The aim is a minimum direct gap of 5.488 eV for Na7LiB4O10 (P1), within 0.009 eV, by changing the biaxial strain in the (001) plane. Each setting was calculated with HSE06@PBE, using GPAW. For the crystal structures, a relaxation with another method, PBE, was done first. One thing to be aware of is that the setting cannot be varied freely. Runs are possible at -2, -1, 0, +1 and +2 % and at no other values.

The first run, at +2 %, gives 5.349 eV. Starting at an extreme setting has a useful consequence here: the value was too low, so every remaining candidate lies on the same side. The next run used 0 % and returned 5.436 eV. From the last two runs, a linear estimate gives about −1.2 %. Taking the nearest available setting, −1 %, the result is 5.484 eV. That is close enough to 5.488 eV, so no further runs were needed.